Searching among crystals of space group P3m1 for a crystal with a target elastic constant C33

Out of 11 crystals of space group P3m1 we seek one whose elastic constant C33 is 202.7 GPa to within 3.0 GPa, computing the elastic constant C33 for one candidate at a time with LDA in CP2K.

The following values of mean nearest-neighbour distance come from earlier calculations on the candidates.

```
candidate	mean nearest-neighbour distance (Å)
AsTeI	2.86
Al3As2P	2.39
In2AsP	2.56
AlGa2As2N	2.18
Ga2AsP	2.37
Cd2Hg2SeS3	2.53
AlIn2AsP2	2.47
Al2InBiAs2	2.54
GaInSb2	2.69
Ga3SbP2	2.38
Al2AsP	2.38
```

Among crystals of space group P3m1, a larger mean nearest-neighbour distance has mostly gone together with a lower elastic constant C33 in earlier results. The search uses this as a guide. Starting with In2AsP, the calculated elastic constant C33 is 125.1 GPa. Because the last result falls short of the target, AlGa2As2N is taken next for its smaller mean nearest-neighbour distance of 2.18 Å. Its result is 202.2 GPa. That is within the tolerance, so this is the crystal the search was meant to find.